Which of 9 crystals that contain lead has a shear modulus of 22 GPa, to within 4 GPa? To find out, the shear modulus is calculated for one candidate at a time with PBEsol in Quantum ESPRESSO. The volume per atom of every candidate is known from earlier calculations and is listed here.

| candidate | structure | volume per atom (Å³) |
|---|---|---|
| Pb2TeSe | P4/mmm | 30.87 |
| CsPbBrCl2 | P4/mmm | 37.14 |
| PbO | P4_2/mmc | 19.68 |
| HfTiPb2O6 | Fm-3m | 12.94 |
| SrGe2PbO6 | Fm-3m | 11.19 |
| CsPbCl3 | cubic perovskite | 35.32 |
| TiSiPb2O6 | Fm-3m | 11.02 |
| PbTiO3 | cubic perovskite | 12.02 |
| Si3PbC4 | P3m1 | 12.06 |

Earlier results for crystals that contain lead show that those with a larger volume per atom mostly have a lower shear modulus, which helps to guide the choice. First up is PbTiO3: its shear modulus comes out at 99 GPa. The last result is too high. Going to a larger volume per atom means CsPbCl3, with 35.32 Å³, and its result is 10 GPa. A straight line through the last two results puts the target at a volume per atom of about 32.18 Å³. The nearest of the remaining candidates is Pb2TeSe, at 30.87 Å³, and it gives 28 GPa. Here the search runs out of candidates. The guiding rule and the figures gathered over three runs suggest that the crystal in question ought to have a volume per atom between 30.87 Å³ and 35.32 Å³. None of the untried crystals falls within those bounds, however. The best result remains that of Pb2TeSe, at 28 GPa.